The aim is a lattice parameter a of 3.111 Å for TaNb4N5 (R-3m), with a tolerance of 0.001 Å. The required pressure is located by a series of r2SCAN calculations in VASP 6.6.1. The settings considered here are restricted to 0, 1.5, 3, 4.5 and 6 GPa.

A first calculation at 0 GPa gives 3.120 Å.

It is known that pressure usually shortens the lattice parameters. With the current value too high, the calculation was therefore repeated at 3 GPa, which yielded 3.111 Å.

The result is therefore sufficiently close to the target of 3.111 Å, and no further runs were needed.